Finding the share of Ni replaced by Fe at which Ni2B (I4/mcm) has a given density of states near the Fermi level

The task is to find the share of Ni replaced by Fe at which Ni2B (I4/mcm) has a density of states near the Fermi level of 0.588 states/eV per atom. A deviation of 0.006 states/eV per atom is allowed. Each run is a calculation with r2SCAN, done in the unnamed code. Structure relaxation was done earlier, with PBE. The runs can be done at 0, 37.5, 62.5, 87.5 and 100 %. No other settings are possible.

The first run is at 0 %. It gives 0.601 states/eV per atom. Step 2. The value from the first run is too high. That run used an end setting, so all remaining settings lie on one side of it. We take 62.5 % next. The result is 0.490 states/eV per atom. The results at 0 % and 62.5 % lie on either side of the target. We try 37.5 %, which lies between them. The result is 0.570 states/eV per atom. No setting meets the tolerance. The target 0.588 states/eV per atom falls between the results for 0 % and 37.5 %, which are neighbouring settings. The closer of the two is 0 %. It gives 0.601 states/eV per atom. A linear estimate puts the target at about 16 %.

The table below lists all runs described above, in the order in which they were made.

| share replaced (%) | DOS within 0.4 eV of the Fermi level (states/eV per atom) |
|---|---|
| 0 | 0.601 |
| 62.5 | 0.490 |
| 37.5 | 0.570 |